Finding the pressure that gives In3Pd8Sn (P-6m2) a chosen density

The aim is to find the pressure that gives In3Pd8Sn (P-6m2) a density of 10.91 g/cm³, to within 0.04 g/cm³. Runs with PBE in VASP settle the question. Runs are available only at the following settings: 0, 4, 8 and 12 GPa.

At 0 GPa, the starting point, the result is 10.59 g/cm³. So far the result is too low. It is known that pressure raises the density, which points the search toward 8 GPa. That run gives 11.16 g/cm³. A linear estimate from the last two runs points to about 4.5 GPa. The run is made at 4 GPa, the nearest available setting, and yields 10.89 g/cm³. The result lies within the tolerance, and the search is finished.

The following table gathers every run described so far, listed in the order they were done.

```
pressure (GPa)  density (g/cm³)
0                         10.59
8                         11.16
4                         10.89
```